At which thickness of a film with (11-20) faces would the work function of ZrMoN2 (P-6m2) come to 3.849 eV, within 0.010 eV? We answered this with LDA runs in CP2K. Before these calculations, the crystal structures were relaxed with PBEsol. The available runs covered 4.5, 6, 7.4 and 8.9 Å and no other settings.

The search began at 8.9 Å, with a result of 4.077 eV. With the first run at one end of the range and its value too high, the remaining settings all lay on one side. We ran 6 Å next and obtained 3.985 eV.

Moving further in the same direction, we ran at 4.5 Å and obtained 3.843 eV. It was within the tolerance, so the search stopped there.